The pressure at which SrZrFe2O6 (P4/mmm) has the wanted density

The question is which pressure gives SrZrFe2O6 (P4/mmm) a density of 6.76 g/cm³, to within 0.01 g/cm³. I answered it with LDA calculations in VASP. Runs are only available at 0, 3, 6 and 9 GPa.

The first run, at 0 GPa, gives 6.51 g/cm³. Pressure raises the density. With the current value too low, that points to 6 GPa, and the run there gives 6.67 g/cm³.

A linear estimate from the last two runs points to about 9.4 GPa, so I ran the nearest setting, 9 GPa: 6.76 g/cm³. This is within the tolerance, and the search is done.